At which pressure does the maximum zone-centre phonon frequency without LO shift of MgZnO2 (P3m1) reach 606.80 cm⁻¹, within 5.00 cm⁻¹? We answer this with PBE calculations in the unnamed code. Calculations are available only at 0, 5, 10 and 15 GPa.

Starting at 0 GPa gives 512.43 cm⁻¹.

Since the first run used an end setting and fell short, the remaining candidates lie on one side only. The next run, at 5 GPa, gives 543.81 cm⁻¹.

A linear estimate from the last two runs points to about 15.0 GPa. We run the nearest setting, 15 GPa, and obtain 607.46 cm⁻¹.

This is within tolerance of the target, and no further runs are needed.